**Finding the pressure at which La2HfPbO6 (R-3) reaches a target lattice parameter a**

Goal: find the pressure that gives La2HfPbO6 (R-3) a lattice parameter a of 6.103 Å, to within 0.003 Å. Method: r2SCAN in VASP. Runs are possible only at 0, 1.5, 3 and 6 GPa.

The first run is at 0 GPa. It gives 6.170 Å. The value so far is too high. Since pressure usually shortens the lattice parameters, the next setting is 1.5 GPa. It gives 6.151 Å. The last two runs define a straight line. It meets the target at roughly 5.3 GPa. At 6 GPa, the nearest setting, we get 6.102 Å. This is within the tolerance. The search ends after three runs.